## Selecting from point defects in crystals that contain platinum by defect formation energy

The aim is to find, among 14 point defects in crystals that contain platinum, one with a defect formation energy of 3.60 eV (tolerance 0.10 eV). Candidates are calculated one by one using PET-OMAD-S in UPET.

The table below lists the maximum shift of a host atom of each candidate, taken from earlier calculations.

| candidate | crystal structure | defect | max. shift of a host atom (Å) |
|---|---|---|---|
| Ti2NiPtSi2 | Pmn2_1 | Pt vacancy, cell of 23 atoms | 0.31 |
| NaPt3B | P6/mmm | B vacancy, cell of 29 atoms | 0.10 |
| SrPtSi | P2_13 | Pt interstitial, cell of 25 atoms | 0.64 |
| Pd2Pt2Si3Ge | Pm | Pd vacancy (next to 2 Ge, 4 Pt and 4 Si), cell of 31 atoms | 0.26 |
| PtSe2 | – | Se vacancy, sheet, cell of 35 atoms | 0.09 |
| NbPt2Si3 | Pmc2_1 | Si vacancy (next to 2 Nb, 4 Pt and 2 Si), cell of 23 atoms | 0.18 |
| BaPtSi | P2_13 | Si-on-Pt antisite, cell of 24 atoms | 0.07 |
| LaInPt4 | I-4m2 | La vacancy, +1% biaxial strain in the (001) plane, cell of 23 atoms | 0.74 |
| PtBiTe | P2_13 | Te-on-Bi antisite, cell of 24 atoms | 0.05 |
| AuPt | R-3m | Au-on-Pt antisite, cell of 32 atoms | 0.03 |
| LaPt3Si | P4mm | La vacancy, cell of 29 atoms | 0.15 |
| PdPt3S4 | Fmmm | S vacancy, cell of 23 atoms | 0.19 |
| LiMgPt4 | P-6 | Mg-on-Li antisite, cell of 36 atoms | 0.08 |
| AuPt3 | C2/c | Au vacancy, cell of 31 atoms | 0.09 |

For point defects in crystals that contain platinum, earlier results link a larger maximum shift of a host atom to a higher defect formation energy in most cases, so candidates were chosen with this in mind.

1. A first calculation for the B vacancy in NaPt3B returns 2.19 eV.
2. As the result falls short of the target, the next candidate has a larger maximum shift of a host atom. The Pd vacancy in Pd2Pt2Si3Ge (0.26 Å) yields 1.59 eV.
3. Against expectation, the Pd vacancy in Pd2Pt2Si3Ge took the result away from the target. Clearly more than maximum shift of a host atom is involved. The search proceeds with the remaining candidates. As the result falls short of the target, the next candidate has a larger maximum shift of a host atom. The Pt interstitial in SrPtSi (0.64 Å) yields 0.85 eV.
4. The Pt interstitial in SrPtSi did not follow the expected tendency and moved away from the target, so maximum shift of a host atom is only a partial guide. Further candidates follow. With the result too low, the next choice is the La vacancy in LaInPt4, which has a larger maximum shift of a host atom (0.74 Å). The calculation gives 3.58 eV.

The result lies within the tolerance, which makes this the crystal being looked for.